Search among 13 crystals that contain indium for a shear modulus of 20.0 GPa, tolerance 2.0 GPa. Each candidate run separately with SevenNet-0 in SevenNet.

The table lists the mean nearest-neighbour distance for each candidate. These values come from earlier calculations.

| candidate | structure | mean nearest-neighbour distance (Å) |
|---|---|---|
| GaIn2Sb2As | P3m1 | 2.704 |
| Ba2InAgO4 | P4/mmm | 2.273 |
| ZnIn6GeN8 | P3m1 | 2.039 |
| In6AsP5 | P3m1 | 2.577 |
| Cs3RbLi2In2Cl12 | R3m | 2.786 |
| In8NiAg3 | P422 | 2.829 |
| MnInNi2 | Pm-3m | 2.532 |
| ScAlGa4In2O12 | P1 | 1.906 |
| ScInSi2O7 | C2/c | 1.728 |
| AlGa3In6P10 | C2 | 2.482 |
| InNi2CuBi | P3m1 | 2.564 |
| In6AsP5 | R3 | 2.580 |
| AlInO3 | Imma | 1.962 |

For crystals that contain indium, a larger mean nearest-neighbour distance mostly goes with a lower shear modulus. That is from earlier results. We use it to pick the next candidate.

Started with InNi2CuBi. Got 15.7 GPa. This is below the target, so a crystal with a smaller mean nearest-neighbour distance is next: AlGa3In6P10, with 2.482 Å. It gives 28.2 GPa. Linear estimate: mean nearest-neighbour distance near 2.536 Å. Nearest remaining candidate is MnInNi2, at 2.532 Å. Got 20.9 GPa. This is the one. We stop here.